For AlAgPt2Mo12 (P2/m), the biaxial strain in the (010) plane giving a mean nearest-neighbour distance of 2.489 Å, within 0.002 Å, was sought. The runs used SCAN in VASP. Runs were available for -3, -2, -1 and 0 %, and only for these.

The first run, at 0 %, gave 2.527 Å.
The value so far was too high. Because stretching a crystal usually moves its atoms apart, the next run used -2 %, which gave 2.502 Å.
A linear estimate from the last two runs put the target at about -3.0 %. The run was made at -3 %, the closest setting available, and gave 2.490 Å.
The search ended here, since the result was within the tolerance.